We determine the strain along a shortest lattice vector under uniaxial stress for which the minimum direct gap of ZrHfSiGeTe8 (single layer) comes to 0.89 eV, within 0.01 eV, by a sequence of calculations with optB88-vdW in CP2K. Before these calculations, the structures were relaxed with PBE. At settings other than -1, 0, +1 and +2 %, no runs could be done.

At 0 %, the first calculation yields 0.83 eV. Being too low, the result calls for a change of setting whose direction is not yet known. The run at +2 % gives 0.93 eV.

A linear estimate from the last two results places the target near +1.2 %. The run is made at +1 %, the closest available setting, and yields 0.89 eV. The result therefore agrees with the target of 0.89 eV within the tolerance, and no further run is needed.